Finding the strain along [110] under uniaxial stress at which CuBSe2 (I-42d) reaches a given transverse strain

The task is to determine at which strain along [110] under uniaxial stress the transverse strain of CuBSe2 (I-42d) comes to -0.882 % within 0.080 %. Each run is a PBEsol calculation in the unnamed plane-wave code. Runs are available only at -3, -1.5, +1.5 and +3 %, and no intermediate settings may be used.

A first calculation at +1.5 % yields -0.411 %. At this stage the value is too high. It is known that a crystal that is stretched in one direction usually shrinks across it, and so the setting +3 % should bring the value closer to the target. The run gives -0.830 %. The result lies within the tolerance, and the search for -0.882 % is complete after two runs.